Calculations with r2SCAN in GPAW locate the pressure at which the Fermi velocity of CoPd (R-3m) comes to 3.98 ×10⁵ m/s, accepting a deviation of 0.01 ×10⁵ m/s. Before these calculations, the crystal structures are relaxed with PBEsol. We compute this quantity only at 0, 3, 6, 9 and 12 GPa.

At 6 GPa, the calculation yields 4.04 ×10⁵ m/s. The value exceeds the target. Since one run does not reveal the direction, we calculate a second point at 12 GPa and obtain 4.15 ×10⁵ m/s. From a linear estimate, the target lies at about 2.7 GPa. The nearest setting we can use is 3 GPa, and it yields 3.98 ×10⁵ m/s. This result lies within the tolerance, and the search ends.